**Comparing crystals of space group R-3m against a target degree of spin polarisation near the Fermi level**

The aim is to find, among 12 crystals of space group R-3m, a crystal with a degree of spin polarisation near the Fermi level of 41.93 % within 2.00 %. Candidates are calculated one after another with PBEsol in SIESTA 5.4.2. All geometries had been relaxed with PBE prior to the calculations reported here. The candidates and their known values of the mean atomic mass are given below.

```
candidate   mean atomic mass (u)
Mn2CdFe4Pb                    82
NiAu                         128
Al4Co                         33
FePd                          81
Mn2CdFe4Sn                    71
FeNi4Ru3                      74
Al3Co                         35
MnPd                          81
MnCoS2                        44
HfVGe2                        94
TiMn2B6                       25
Co2Cu3                        62
```

Earlier results indicate that, for crystals of space group R-3m, the degree of spin polarisation near the Fermi level is mostly higher where the mean atomic mass is higher. The choice of candidates follows this pattern.

The search begins with TiMn2B6. Its degree of spin polarisation near the Fermi level is 0.65 %. Since the value is too low, we turn to FeNi4Ru3, with a higher mean atomic mass of 74 u. The result is 16.08 %. The result lies below the target. The next candidate therefore has a higher mean atomic mass: HfVGe2, at 94 u, which gives 42.45 %. The result is close enough to 41.93 %, so this crystal is the one the search was looking for.